### Finding the pressure that gives CoNi2RuSi8 (Cmmm) a chosen lattice parameter b

At which pressure does the lattice parameter b of CoNi2RuSi8 (Cmmm) reach 10.8865 Å? We allow a tolerance of 0.0100 Å and find the answer with PBE calculations in VASP. Only the following settings are open to us for calculations: 0, 4, 8 and 12 GPa. Any answer must come from one of these.

To start, we run the calculation at 0 GPa. It gives 10.9680 Å. At this point the result is too high. Here a basic fact helps us: pressure usually shortens the lattice parameters. Following it, we choose 8 GPa for the next run and obtain 10.8172 Å. If we draw a straight line through the last two results, it meets the target at roughly 4.3 GPa. We take the closest available setting, 4 GPa, and get 10.8843 Å. Because this is within the tolerance, the search is finished after three runs.